## Screening crystals that contain sulfur for volume per atom

Which of 11 crystals that contain sulfur has a volume per atom of 16.3 Å³, to within 0.5 Å³? The volume per atom is obtained candidate by candidate from PBEsol calculations in the unnamed plane-wave code. The candidates and their previously known mean atomic mass are as follows.

| candidate | structure | mean atomic mass (u) |
|---|---|---|
| CrS | NiAs type | 42 |
| TiCr2S4 | C2/m | 40 |
| NaInS2 | I-42d | 50 |
| CdS | zinc blende | 72 |
| BaHgS2 | R-3m | 101 |
| FeS2 | Pnnm | 40 |
| InAgSeS | R3m | 83 |
| Cu2HgGeTeSeS2 | Cm | 84 |
| Zn3HgS4 | Pm | 66 |
| Ti2NiS4 | C2/m | 40 |
| Cu4Bi3SbS8 | Pm | 79 |

In earlier work on crystals that contain sulfur, crystals with a higher mean atomic mass were mostly found to have a larger volume per atom. The search uses this tendency to select candidates.

For the first candidate, Cu2HgGeTeSeS2, the calculation gives 22.3 Å³.

A result above the target calls for a crystal with a lower mean atomic mass. The next candidate, Zn3HgS4 (66 u), gives 20.6 Å³.

The value lies above the target. The search therefore moves to NaInS2, with a lower mean atomic mass of 50 u, and obtains 26.2 Å³.

The calculation for NaInS2 contradicts the rule of thumb, moving the result away from the target. Other factors besides the mean atomic mass play a role, and the search continues. As the result exceeds the target, the next candidate has a lower mean atomic mass. This is TiCr2S4, at 40 u, which gives 16.0 Å³.

This crystal is therefore the one sought, and the search ends.